We look among 10 crystals of space group P3m1 for one whose volume per atom is 28.5 Å³, to within 0.6 Å³. Each candidate is calculated separately with LAK in VASP.

The table lists the known mean atomic mass of each candidate.

| candidate | mean atomic mass (u) |
|---|---|
| Ga2AsN | 57 |
| YScInN3 | 48 |
| Al3Sb2As | 67 |
| Al2InN3 | 35 |
| Si3SnC4 | 31 |
| AlBAsN | 32 |
| MgCdS2 | 50 |
| In3As2P | 88 |
| AlGaInN3 | 42 |
| MgZnO2 | 30 |

Among crystals of space group P3m1, a higher mean atomic mass has mostly gone with a larger volume per atom in earlier results, so the search uses that.

The first crystal calculated is MgCdS2. Result: 24.6 Å³. Too low, so we go to a higher mean atomic mass: Ga2AsN (57 u), which gives 17.5 Å³. The result for Ga2AsN moved away from the target, against the rule of thumb. So the mean atomic mass is not all that counts. The search goes on. Since that is too low, we pick a crystal with a higher mean atomic mass, namely In3As2P at 88 u. It gives 28.9 Å³. So this is the crystal we were looking for.